The search covered 13 single layers, and the aim was an electron affinity of 4.7 eV, within 0.1 eV. The electron affinity was obtained for each candidate in turn with rVV10 in VASP. Before these calculations, the structures had been relaxed with a different method, PBE+D3(BJ). Previous calculations supplied the band gap of all candidates, which are set out in the following table.

```
candidate  band gap (eV)
Sn3Se2S4           0.893
AuI                1.651
HfBrN              2.201
GaInSeS            1.224
GeSnSe4            0.151
Hf2SeS3            0.834
Bi3SbTe6           0.885
ZnCd3Se4           1.851
Hf3SeS5            0.962
HfSe2              0.500
MoS2               1.798
GaInSe2            1.626
MoSe2              1.570
```

For single layers, earlier work had found that the electron affinity tended to be smaller when the band gap was larger. This served as a guide in choosing candidates. Starting with Hf2SeS3, the calculation gave 5.2 eV. This was too high, so a crystal with a larger band gap was taken next: GaInSeS, whose band gap was 1.224 eV. It gave 4.7 eV. This crystal was therefore the one sought, and the search ended after two runs.